### Searching crystals of space group Pm that contain phosphorus for a target density

We now ask which of 9 crystals of space group Pm that contain phosphorus has a density of 4.01 g/cm³, within 0.07 g/cm³, calculating the density for one candidate at a time with GFN1-xTB in tblite.

To steer the search we use the mean atomic mass, which is already known for every candidate, as shown in the table below.

| candidate | mean atomic mass (u) |
|---|---|
| Al4Ga2As3P3 | 47.1 |
| AlGaIn6P8 | 64.6 |
| Al2Ga2SbP3 | 51.0 |
| In4As3P | 89.4 |
| Al3GaSbAs2P | 56.7 |
| AlGa4In3P8 | 56.1 |
| In2AsP | 83.9 |
| Al2Ga2AsP3 | 45.2 |
| In6As5P | 91.2 |

Within crystals of space group Pm that contain phosphorus, earlier results show that a higher density is mostly found together with a higher mean atomic mass, and we let this guide the choice. The search opens with In6As5P, whose calculated density is 5.44 g/cm³. Since the result is too high, Al3GaSbAs2P comes next. Its mean atomic mass of 56.7 u is lower. The calculation gives 4.12 g/cm³. The straight line through the two most recent results reaches the target at a mean atomic mass of about 53.8 u. Choosing the nearest remaining crystal, AlGa4In3P8 with 56.1 u, we find 3.98 g/cm³. With 3.98 g/cm³, AlGa4In3P8 meets the target of 4.01 g/cm³, after three runs in all.